To find the biaxial strain in the (11-20) plane that gives NaNbS2 (P6_3/mmc) a band gap of 0.611 eV (within 0.007 eV), I ran Quantum ESPRESSO with PBEsol at several settings. The calculations can only be done at -3, -1.5, 0, +1.5 and +3 %, so those are the values to pick from.

First I tried +1.5 %. The result was 0.525 eV. That is too low. One run doesn't tell which way to go, so I ran a second one at -1.5 %. It gave 0.596 eV. The last step moved toward the target without reaching it. A run further along, at -3 %, gave 0.614 eV. This lies within the tolerance of the target. The search took three runs. Between the runs, an interpolation puts exactly 0.611 eV near -2.75 %.

The table below lists every run in order.

```
strain (%)  band gap (eV)
1.5                 0.525
-1.5                0.596
-3                  0.614
```